# Locating the biaxial strain in the (001) plane at which MnZnO2 (Pmc2_1) reached the desired density

The question was at which biaxial strain in the (001) plane the density of MnZnO2 (Pmc2_1) would reach 5.008 g/cm³, within 0.005 g/cm³. Calculations with rigid-ion Morse in LAMMPS 22 Jul 2025 were used to answer it. No settings other than -3, -2, -1 and 0 % could be used for the runs.

The value obtained in the first run, at −2 %, was 5.044 g/cm³.

The value obtained so far was too high. Since stretching a crystal usually lowers its density, the next run used −1 %, which gave 5.006 g/cm³.

With this value inside the tolerance, the search was complete after two runs.

Between the runs, a value of exactly 5.008 g/cm³ was estimated to lie at about −1.05 %.